### Screening films with (0001) faces for a target work function

The search covers 14 films with (0001) faces, with the goal of a work function of 3.8 eV within 0.1 eV. One candidate at a time is calculated with PBEsol, run in the unnamed plane-wave code. The mean nearest-neighbour distance of each candidate is already known from earlier calculations and is listed in the table below.

```
candidate         crystal structure                     film  mean nearest-neighbour distance (Å)
Ag(0001)                   P6_3/mmc                    4.7 Å                               2.8378
Na3Bi(0001)                P6_3/mmc                   14.0 Å                               3.2471
Ti20Al9Ga6(0001)                  –  11 Å, Ga at the surface                               2.7073
CuPd(0001)                        –   8 Å, Pd at the surface                               2.5170
Cu(0001)                        hcp                    4.1 Å                               2.5011
TaGeAs(0001)                      –   9 Å, As at the surface                               2.6337
PaPt3(0001)                P6_3/mmc                    7.5 Å                               2.8286
MoSiSn(0001)                 P3_212                    9.3 Å                               2.5573
InNi3(0001)                P6_3/mmc                    6.2 Å                               2.5119
EuCd2As2(0001)                P-3m1                   21.3 Å                               2.7469
NbMoSi4(0001)                     –   9 Å, Mo at the surface                               2.5084
HfNi3(0001)                    R-3m                    6.3 Å                               2.5505
MnFe2Ni9(0001)                P-3m1                   12.1 Å                               2.4418
IrRu(0001)                    P-3m1                    8.6 Å                               2.6151
```

Previous work on films with (0001) faces indicates that a larger mean nearest-neighbour distance usually accompanies a smaller work function. This relation helps decide which candidate to try next.

The first calculation, for IrRu(0001), yields a work function of 5.5 eV.

To bring the value down toward the target, we move to a larger mean nearest-neighbour distance with Na3Bi(0001), whose mean nearest-neighbour distance is 3.2471 Å. Its result is 3.8 eV.

The result falls within the tolerance, so this crystal is the one sought, found after two runs.